**Setting the band gap of Ca2ClF3 (R3m) through the pressure**

This workflow searches for the pressure that brings the band gap of Ca2ClF3 (R3m) to 6.342 eV (tolerance 0.020 eV). Each run is a PBE calculation in CP2K. The workflow supports runs at the following settings only: 0, 2, 4 and 6 GPa.

At 0 GPa, the initial run yields 5.842 eV. With the first run at the limit of the range giving too low a value, the remaining settings all lie on one side of it. Of these, 4 GPa is taken next. The result is 6.201 eV. A linear estimate from the last two results puts the target at roughly 5.6 GPa, so the next run is at 6 GPa. It gives 6.332 eV. With this value inside the tolerance, the workflow finishes.